Which of 14 crystals of space group R3m that contain oxygen has a mean nearest-neighbour distance of 1.994 Å, within 0.007 Å? The mean nearest-neighbour distance is calculated with r2SCAN in the unnamed plane-wave code, one candidate at a time. The mean atomic mass is already known for each candidate and is listed below.

```
candidate     mean atomic mass (u)
MgGa2O4                       32.5
RbNbO3                        45.3
ZnAlGaO4                      32.3
TiCuO2                        35.9
ZnAlTlO4                      51.5
ZnAlInO4                      38.7
AlGaCO                        31.2
CaTiO3                        27.2
Mn3PO7                        28.0
ZnCuO2                        40.2
Zn2AlGaIn2O8                  41.8
HfPbO3                        86.7
ZnGaTlO4                      57.6
Rb2IBrO6                      47.4
```

Within crystals of space group R3m that contain oxygen, earlier data show that crystals with a higher mean atomic mass mostly also have a larger mean nearest-neighbour distance. This is used to direct the search.

For the first candidate, Mn3PO7, the mean nearest-neighbour distance is found to be 1.704 Å. As the value is below the target, HfPbO3 is tried next, having a higher mean atomic mass (86.7 u). It yields 2.109 Å. The value lies above the target. The next candidate has a lower mean atomic mass: ZnGaTlO4, at 57.6 u, which gives 1.995 Å. This crystal fulfils the requirement. No further candidates are examined.